Candidates: 12 crystals that contain gallium. The effective electron mass of each is calculated in turn with WC in GPAW until one reaches 0.08 mₑ within 0.01 mₑ. Structural relaxation was done separately, with PBEsol, prior to these calculations.

Known band gaps of the candidates, from earlier calculations, are as follows.

```
candidate	band gap (eV)
Li2Ga2SO3 (Pc)	3.011
AlGaO3 (R3m)	2.928
Ga2InAs2P (I-4m2)	0.355
AlGa3P4 (P-43m)	1.546
K2NaGaAs2 (Ibam)	0.924
Al2GaAs3 (P3m1)	1.058
ScAlGa2O6 (R-3)	3.758
AlGaO3 (Cm)	3.116
Al3Ga2BAs6 (P31m)	0.606
AlGa2InO6 (R3)	2.616
ScGaIn2O6 (R3)	2.374
ScAlGaIn3N6 (Cm)	0.928
```

Within crystals that contain gallium, earlier results link a larger band gap to a larger effective electron mass in most cases. The selection relies on this. The search starts with K2NaGaAs2, which gives 0.12 mₑ. Since the value exceeds the target, Al3Ga2BAs6 is chosen next for its smaller band gap of 0.606 eV. Result: 0.08 mₑ. This crystal satisfies the requirement, so no further candidates are checked. Total: two runs.